Target: a formation energy of 0.482 eV/atom within 0.030 eV/atom. Candidates: 11 crystals of space group P-4m2 that contain carbon. Calculations: MACE-MPA-0, MACE, one at a time.

Earlier calculations give the following values of volume per atom for the candidates.

```
candidate    volume per atom (Å³)
ScZnTlC2                   16.377
Mn3Ga2Fe3C2                11.192
Mn3In2Ru3C2                13.347
Na3Zr3In2C2                20.186
V3Ga2Fe3C2                 11.530
Mg2Co3Pd3C2                12.309
MoSiC2                     11.552
Mg2Co3Pt3C2                12.540
Mg2Co3Ni3C2                10.864
ScInHgC2                   17.808
ScZnAlC2                   13.550
```

The choice is guided by earlier results for crystals of space group P-4m2 that contain carbon, in which those with a larger volume per atom mostly also have a higher formation energy.

The first candidate is Mn3Ga2Fe3C2. Its formation energy: −0.101 eV/atom.

Below the target, so the choice moves to a larger volume per atom. ScZnTlC2 (16.377 Å³) gives 0.664 eV/atom.

Above the target, so the choice moves to a smaller volume per atom. ScZnAlC2 (13.550 Å³) gives 0.229 eV/atom.

Result: no crystal found. From the results so far and the rule that guided the search, the wanted crystal should have a volume per atom between 13.550 Å³ and 16.377 Å³. No untried candidate lies in this interval. Closest result: ScZnTlC2, with 0.664 eV/atom.